Which of 11 films that contain nickel has an ionisation energy of 3.765 eV, to within 0.100 eV? We calculate the ionisation energy for one candidate at a time, using PBEsol in VASP.

The table below lists, for each candidate, the mean nearest-neighbour distance obtained in earlier calculations.

| candidate | crystal structure | film | mean nearest-neighbour distance (Å) |
|---|---|---|---|
| La2ZnNiO6(11-20) | R-3 | 8.2 Å | 1.9675 |
| LiNiO2(100) | C2/m | 4.7 Å | 1.8306 |
| NiTeSe(11-20) | P3m1 | 3.7 Å | 2.3419 |
| CaZrNi2Sb2(11-20) | R3m | 4.3 Å | 2.4852 |
| SrNiO2(001) | Cmcm | 7.4 Å | 2.0057 |
| BaTiNi2Sb2(11-20) | R3m | 6.4 Å | 2.5150 |
| NiWO4(001) | P2/c | 7.4 Å | 1.8512 |
| LaNiBi(110) | half-Heusler | 9.4 Å | 2.6454 |
| LuScNi2Sb2(11-20) | R3m | 4.3 Å | 2.4609 |
| KMgNiIO6(11-20) | P312 | 5.2 Å | 1.9540 |
| TiNiO3(0001) | R-3 | 9.0 Å | 1.8738 |

For films that contain nickel, earlier results indicate that mean nearest-neighbour distance and ionisation energy mostly run against each other. A larger mean nearest-neighbour distance tends to mean a smaller value of ionisation energy, and we let this steer the search.

1. For BaTiNi2Sb2(11-20), our first candidate, the result is 3.635 eV.
2. That falls short, so we pick a candidate with a smaller mean nearest-neighbour distance, namely CaZrNi2Sb2(11-20) (2.4852 Å), which yields 3.550 eV.
3. Contrary to our rule of thumb, CaZrNi2Sb2(11-20) takes us further from the target. Clearly the mean nearest-neighbour distance does not decide everything, and the search goes on. We are below the target and therefore move to a smaller mean nearest-neighbour distance. For LuScNi2Sb2(11-20), at 2.4609 Å, we find 3.729 eV.

This crystal is therefore the one we were looking for.